Among 8 mercury-doped crystals, we seek one whose maximum gap near the Fermi level is 2.80 eV, to within 0.10 eV. Each candidate is calculated in turn with HSE06, using the unnamed plane-wave code.

Earlier calculations provide the distance to the site's neighbours for every candidate. These values are collected below.

| candidate | crystal structure | defect | mean distance to neighbours (Å) |
|---|---|---|---|
| BP | wurtzite | Hg-doped, cell of 72 atoms | 2.31 |
| TiZnO3 | R-3 | Hg-doped, cell of 40 atoms | 2.32 |
| Zn4CdTe4Se | Imm2 | Hg-doped, cell of 50 atoms | 2.76 |
| InAs | zinc blende | Hg-doped, cell of 32 atoms | 2.64 |
| ZnSe | zinc blende | Hg-doped, cell of 54 atoms | 2.63 |
| CaAl2O4 | P2_1/m | Hg-doped, cell of 56 atoms | 2.14 |
| In3CuAs2Te2 | P-4m2 | Hg-doped, cell of 32 atoms | 2.82 |
| In2Si2O7 | C2/m | Hg-doped, cell of 33 atoms | 2.30 |

Among mercury-doped crystals, a larger distance to the site's neighbours has mostly gone together with a smaller maximum gap near the Fermi level in earlier results. We use this tendency to choose among the candidates.

The search starts at Hg-doped In3CuAs2Te2, whose calculated maximum gap near the Fermi level is 0.33 eV. This is too low, so a crystal with a smaller distance to the site's neighbours is taken next: Hg-doped BP, with a distance to the site's neighbours of 2.31 Å. It gives 1.07 eV. As the result is too low, we proceed to Hg-doped CaAl2O4, whose distance to the site's neighbours of 2.14 Å is smaller. The calculation gives 3.52 eV. This is too high, so a crystal with a larger distance to the site's neighbours is taken next: Hg-doped In2Si2O7, with a distance to the site's neighbours of 2.30 Å. It gives 2.96 eV. Let us summarize the search. Following its rule and the results gathered, one expects the desired crystal to have a distance to the site's neighbours no lower than 2.30 Å and no higher than 2.31 Å. Inspection of the remaining candidates shows that none has a distance to the site's neighbours in this interval, so the search yields no crystal. For comparison, Hg-doped In2Si2O7 gave the closest value, 2.96 eV, over the four runs carried out.